**Search over shear strain between [0001] and [11-20] for a given mean nearest-neighbour distance of WMo5N6 (P-3m1)**

Task: set the shear strain between [0001] and [11-20] so that the mean nearest-neighbour distance of WMo5N6 (P-3m1) is 2.12 Å, within 0.01 Å. Method: PBE. Program: VASP. Runs are possible only at 0, +2.25, +4.5 and +6.75 %.

Start at +2.25 %. The run gives 2.16 Å. The value so far is too high. A second run follows at 0 %, to see which way to go. Result: 2.18 Å. The last two runs define a straight line. It meets the target near +6.8 %. The closest setting is +6.75 %, which gives 2.12 Å. This lies within the tolerance. The search is complete after three runs.